We calculate the maximum zone-centre phonon frequency without LO shift of 12 crystals that contain indium one after another, with SevenNet-l3i5 in SevenNet, until one lands within 10 cm⁻¹ of 588 cm⁻¹. From earlier calculations, the candidates have the following bulk moduli:

```
candidate,structure,bulk modulus (GPa)
YInN2,I4_1/amd,143.8
Zr3Ti3In2C2,P-4m2,139.4
In6AsN5,P31m,102.3
YAl2InN4,P2/m,192.9
ZnIn4CdO8,F-43m,137.2
Zr3InN4,Pm-3m,240.3
In2AsP,P-4m2,51.1
HfZnIn2O6,P-6m2,146.5
AlInO3,R-3c,170.9
In5As2P3,R3m,53.3
ZnIn2SiO6,R-3,142.2
AlInCu2O4,P2/m,150.0
```

Earlier results on crystals that contain indium guide the selection. Where the bulk modulus is higher, the maximum zone-centre phonon frequency without LO shift is mostly higher as well.

The first candidate is HfZnIn2O6, with a maximum zone-centre phonon frequency without LO shift of 684 cm⁻¹. The result exceeds the target. We move to a lower bulk modulus and pick In6AsN5 (102.3 GPa), which gives 499 cm⁻¹. The linear estimate from the last two results is a bulk modulus of about 123.6 GPa. The nearest remaining candidate is ZnIn4CdO8, at 137.2 GPa, which gives 591 cm⁻¹. The result matches the target of 588 cm⁻¹ within the tolerance. This is the crystal the search looks for.